Among 11 crystals of space group Imm2, we search for a band gap of 0.965 eV, with a tolerance of 0.070 eV. The band gap is calculated for one candidate after another, with r2SCAN in the unnamed code. We already know the mean atomic mass for all candidates. The table shows these values.

```
candidate	mean atomic mass (u)
ScTa3Re2	160.0
CoNiRuGe6	72.7
SiGeSnPbO8	46.2
GeBi2Te2Se2	129.1
Al5As4P	46.6
YSc2In3N6	50.6
Al2Se2S	48.8
TaWN2	98.2
Al3AsP2	36.3
In5As3P2	86.1
Al3Sb2P	59.2
```

Earlier results for crystals of space group Imm2 show a trend. Those with a higher mean atomic mass mostly have a smaller band gap. I used this to choose the next candidate.

We start with Al2Se2S. The result is 2.745 eV.

That value is too high. We move to a higher mean atomic mass and take TaWN2, whose mean atomic mass is 98.2 u. The result is 0.000 eV.

Fitting a straight line to the last two results, we expect the target at a mean atomic mass of about 80.8 u. The best match left is In5As3P2, with 86.1 u. This gives 0.395 eV.

From the last two results, a straight line suggests a mean atomic mass near 68.6 u. We take CoNiRuGe6, whose mean atomic mass is 72.7 u. The result is 0.000 eV.

With CoNiRuGe6, we got further from the target. This does not fit the rule of thumb. The mean atomic mass is only part of the story. The search continues. Since the result is too low, we look for a lower mean atomic mass. YSc2In3N6 has 50.6 u. Its result is 0.996 eV.

This result is within the tolerance, so the search is over. This is the crystal we wanted.